Target: a transverse strain of 0.24 % for Ge4SN4O (Cm), within 0.04 %. The strain along [010] under uniaxial stress is varied. Runs use LDA in VASP 6.6.1. Runs are available only at -2, -1, +1 and +2 %.

Run 1 at +1 % gives -0.20 %.

So far the value is too low. The search moves to -1 % because a crystal that is stretched in one direction usually shrinks across it. Result: 0.21 %. This is within the tolerance. The search ends.